## Finding the biaxial strain in the (001) plane that gives GeSnO4 (P2/c) a chosen minimum direct gap

The aim is to find the biaxial strain in the (001) plane at which the minimum direct gap of GeSnO4 (P2/c) reaches 1.000 eV, within 0.020 eV. Calculations with WC in SIESTA answer this. The available runs cover the settings -2, -1, 0, +1 and +2 %. No other setting can be run.

The first run, at +1 %, gives 0.882 eV. The result lies below the target. To find the direction, a second run follows at 0 %, giving 1.004 eV. This result lies within the tolerance, so the search ends here. The setting for exactly 1.000 eV, interpolated between the runs, is about +0.03 %.